Our question is at what biaxial strain in the (0001) plane the density of Al4C3 (R-3m) reaches 2.865 g/cm³, allowing a tolerance of 0.005 g/cm³. To answer it, we run calculations with PBE in SIESTA. Only -1, -0.5, 0, +0.5 and +1 % are available as settings for the runs, and any answer must be chosen from among them.

To get started, we calculate at 0 % and obtain 2.901 g/cm³. With a value that is too high, we can use what physics tells us to pick the next setting. In this case stretching a crystal usually lowers its density, which points toward +1 %, and that setting gives 2.852 g/cm³.

Using a straight line through the last two points, we estimate that the target lies at about +0.73 %. The run at +0.5 %, the nearest available setting, yields 2.876 g/cm³. The target 2.865 g/cm³ lies between the results for +0.5 % and +1 %, which are neighbouring settings, yet neither result falls within the tolerance. The closer of the two is +0.5 %, with 2.876 g/cm³. A straight line between the two results would reach the target at about +0.73 %.